**Finding a crystal with a chosen surface energy among films that contain copper**

Using EAM in LAMMPS, we calculate the surface energy of 12 films that contain copper, one at a time, until we find one at 1.782 J/m² within 0.050 J/m². For each candidate, the mean nearest-neighbour distance is already known from earlier calculations. The values are collected in the following table.

<table>
<tr><th>candidate</th><th>crystal structure</th><th>film</th><th>mean nearest-neighbour distance (Å)</th></tr>
<tr><td>Cu2Ag3(101)</td><td>P4/nmm</td><td>11.2 Å</td><td>2.6633</td></tr>
<tr><td>NiCu2(001)</td><td>Immm</td><td>11.2 Å</td><td>2.5052</td></tr>
<tr><td>CuAu3(311)</td><td>Cu3Au type</td><td>6.0 Å</td><td>2.6310</td></tr>
<tr><td>Co2Ni3Cu2(11-20)</td><td>R3m</td><td>6.2 Å</td><td>2.4729</td></tr>
<tr><td>CoCuAuPt(110)</td><td>Pmm2</td><td>4.4 Å</td><td>2.5518</td></tr>
<tr><td>CoCu3Ag(010)</td><td>Imm2</td><td>5.5 Å</td><td>2.5172</td></tr>
<tr><td>Al4NiCu2(11-20)</td><td>R3m</td><td>4.1 Å</td><td>2.5809</td></tr>
<tr><td>Co2CuPt(110)</td><td>Pmmm</td><td>8.4 Å</td><td>2.5226</td></tr>
<tr><td>Al4Cu3(100)</td><td>C2/m</td><td>17.4 Å</td><td>2.5553</td></tr>
<tr><td>CoCu4(100)</td><td>C2/m</td><td>7.3 Å</td><td>2.4887</td></tr>
<tr><td>Cu3Pt(100)</td><td>P2/m</td><td>4.2 Å</td><td>2.3894</td></tr>
<tr><td>AlCu(110)</td><td>P4/mmm</td><td>6.0 Å</td><td>2.5760</td></tr>
</table>

Among films that contain copper, a larger mean nearest-neighbour distance usually goes with a lower surface energy, according to earlier results. This helps us decide which candidate to try next.

First up is Al4Cu3(100). Its surface energy is 1.214 J/m². That is too low, so next we take a crystal with a smaller mean nearest-neighbour distance: Co2Ni3Cu2(11-20), whose mean nearest-neighbour distance is 2.4729 Å. It gives 2.010 J/m². A linear estimate from the last two results suggests a mean nearest-neighbour distance of roughly 2.4965 Å. CoCu4(100), with 2.4887 Å, is the nearest candidate left, and its result is 1.803 J/m². This crystal matches the target of 1.782 J/m², so the search ends after three runs.